## Reaching a target minimum direct gap for BaTiO3 (Amm2) by varying the biaxial strain in the (100) plane

At which biaxial strain in the (100) plane does the minimum direct gap of BaTiO3 (Amm2) reach 2.67 eV, within 0.03 eV? We answer this with revPBE calculations in SIESTA 5.4.2. We can run calculations at -2.4, -1.2, 0, +1.2 and +2.4 %, and at no other settings.

We start at -1.2 %, which gives 2.89 eV.
This is too high, and a single run does not show which way to go, so a second run follows at +1.2 %. It gives 3.21 eV.
A linear estimate through the two most recent results points to about -2.9 %. At -2.4 %, the nearest setting available, we get 2.68 eV.
With the result inside the tolerance around the target of 2.67 eV, the search is complete.